### Tuning the mean nearest-neighbour distance of ZrTiPb2O6 (P4mm) by biaxial strain in the (001) plane

To establish the biaxial strain in the (001) plane that gives ZrTiPb2O6 (P4mm) a mean nearest-neighbour distance of 2.0720 Å, within 0.0020 Å, a series of LDA calculations is run in Quantum ESPRESSO. Calculations are available only at -2.4, -1.2, 0, +1.2 and +2.4 %.

The first run, at 0 %, gives 2.0527 Å. So far the result is too low. It is known that stretching a crystal usually moves its atoms apart. The search therefore moves to +2.4 %, and the result there is 2.0728 Å. The result meets the target of 2.0720 Å within the tolerance, so the search stops after two runs.